Among 11 crystals of three elements, one is sought whose mean nearest-neighbour distance equals 2.1137 Å within 0.0200 Å. Each candidate is calculated in turn with AM05 in VASP 6.6.1.

The following table gives the known mean atomic mass of every candidate.

| candidate | mean atomic mass (u) |
|---|---|
| SnS2O6 (Pa-3) | 31.0 |
| Ga3Sb2P (Imm2) | 80.6 |
| LiAlTe2 (I-42d) | 72.3 |
| ZnCdO2 (R3m) | 52.4 |
| CoNiS2 (R-3m) | 45.4 |
| CdSnAs2 (I-42d) | 95.2 |
| Ba2GeO4 (I4/mmm) | 58.8 |
| NbW2Mo (P2/m) | 139.1 |
| Zn3CdTe4 (P-43m) | 102.4 |
| V2NiS4 (C2/m) | 41.3 |
| In4Cu7Pd (P-3m1) | 84.2 |

Earlier results for crystals of three elements indicate that the mean atomic mass and the mean nearest-neighbour distance mostly rise together. Candidates with a higher mean atomic mass are therefore expected to have a larger mean nearest-neighbour distance.

1. The search begins with CdSnAs2, and the calculation gives 2.6341 Å.
2. The result lies above the target, so the search turns to CoNiS2, whose mean atomic mass of 45.4 u is lower. Its calculated value is 2.1216 Å.

This is close enough to the target of 2.1137 Å, and the search among the crystals ends here.